**Tuning the minimum direct gap of In2CdSe4 (P-42m) through the shear strain between [110] and [001]**

To find the shear strain between [110] and [001] at which In2CdSe4 (P-42m) has a minimum direct gap of 0.788 eV, within 0.008 eV, a series of LDA calculations was run in GPAW with local orbitals. Before these calculations, all structures were relaxed with PBEsol. Runs can be performed at 0, +2.25, +4.5 and +6.75 %, and at no settings in between.

At 0 %, the first calculation gives a value of 0.804 eV. The opening run sat at one end of the available settings, and the value it produced was too high. The remaining candidates all lie on one side, so +2.25 % comes next. Its result is 0.765 eV. Both neighbouring settings, 0 % and +2.25 %, miss the tolerance, although the target of 0.788 eV lies between their results. The search therefore reports 0 % as the closest, with 0.804 eV. Interpolating linearly between the two results gives an estimate of about +0.9 %.